### Biaxial strain in the (001) plane needed to reach a target band gap in Si (diamond)

The task is to find the biaxial strain in the (001) plane at which Si (diamond) has a band gap of 0.32 eV, to within 0.01 eV. The calculations use LDA in PySCF. The crystal structures were relaxed beforehand with PBEsol, a different method from the one used for the values here. Keep in mind that runs exist only for -2.4, -1.6, -0.8 and 0 %, so the answer must be one of these settings.

We begin at 0 %, where the calculation gives 0.62 eV. The search began at one boundary of the settings, where the value proved too high. Moving to the only side left, it tries −0.8 % and finds 0.52 eV. From the last two runs, a linear estimate places the target at roughly −2.40 %. The next run is at −2.4 %, the closest available setting, and yields 0.32 eV. That result is close enough to the target of 0.32 eV, and no further runs are needed.